Finding the strain along [010] under uniaxial stress for a target volume per atom in AlFeF5 (Immm)

At which strain along [010] under uniaxial stress does the volume per atom of AlFeF5 (Immm) come to 12.52 Å³, within 0.01 Å³? This is answered with calculations in UPET 0.3.1, using PET-OMat-S. Calculations are available only at 0, +0.75, +1.5 and +2.25 %.

The first run is at 0 %. It gives 12.33 Å³. At this point the value is too low. The relevant fact is that stretching a crystal usually gives it more volume. This points to +1.5 % as the next setting. The run gives 12.46 Å³. Drawing a straight line through the last two results gives about +2.19 % for the target. The nearest setting available is +2.25 %. It yields 12.52 Å³. This value is close enough to 12.52 Å³. The search ends after three runs.

The table below gives each run in turn. The sequence matches the order of the work.

| strain (%) | volume per atom (Å³) |
|---|---|
| 0 | 12.33 |
| 1.5 | 12.46 |
| 2.25 | 12.52 |